Among 11 crystals of space group P-4m2, we search for one whose elastic constant C11 equals 158.79 GPa to within 10.00 GPa. Each candidate is calculated in turn with PBEsol in VASP 6.6.1.

The mean nearest-neighbour distance of every candidate is already known from earlier calculations and is collected below.

```
candidate,mean nearest-neighbour distance (Å)
GeSnPb2,2.80
SiSn2Pb,2.70
TiAlN2,1.93
Si7Sn,2.39
MgZnCd2O4,2.04
Si7Ge,2.36
Si7C,2.21
GeSiC2,1.91
Lu2O3,2.21
Ge3Pb,2.56
ZnCdTe2,2.68
```

Among crystals of space group P-4m2, a larger mean nearest-neighbour distance has mostly gone together with a lower elastic constant C11 in earlier results, and the search makes use of this.

The first candidate is MgZnCd2O4, and its elastic constant C11 comes out as 168.90 GPa. As the value is too high, the next candidate should have a larger mean nearest-neighbour distance. For Si7C, with 2.21 Å, the calculation gives 191.21 GPa. The value for Si7C went away from the target rather than toward it. Clearly the mean nearest-neighbour distance is not the whole story, and the search continues. As the value is too high, the next candidate should have a larger mean nearest-neighbour distance. For Si7Sn, with 2.39 Å, the calculation gives 164.02 GPa. That crystal meets the target within the tolerance, so the search concludes here, having taken three runs.